Here's the question. At what biaxial strain in the (010) plane does the minimum direct gap of MgZn3O4 (Pm) reach 1.552 eV, within 0.004 eV? We answer it with r2SCAN calculations in GPAW. The choices are -0.75, 0, +0.75 and +1.5 %. Those are the only settings we can run.

We start at +0.75 %. That gives 1.594 eV. The value is too high. To see which way it moves, we need a second run. At 0 % it's 1.635 eV. The straight line through the last two results reaches the target near +1.52 %. So next is +1.5 %, the closest we have. That gives 1.552 eV. This one is within the tolerance. So we are finished. It took three runs.